To find the pressure giving Pt2Ge (P6_3/mmc) a mean nearest-neighbour distance of 2.5842 Å (tolerance 0.0007 Å), a series of PET-OMat-S calculations was carried out in UPET. Results can only be obtained for 0, 1.5, 3, 4.5 and 6 GPa.

Starting at 0 GPa, the result is 2.5948 Å. At this stage the result is too high. It is known that pressure usually brings the atoms closer together, so the search moved to 3 GPa, which gave 2.5874 Å. The last two runs, joined by a straight line, reach the target at approximately 4.3 GPa. The next run is therefore at 4.5 GPa, which gives 2.5841 Å. This lies within the tolerance, so the search ends here.

Below is the full set of runs, listed in the order performed.

```
pressure (GPa)  mean nearest-neighbour distance (Å)
0                                            2.5948
3                                            2.5874
4.5                                          2.5841
```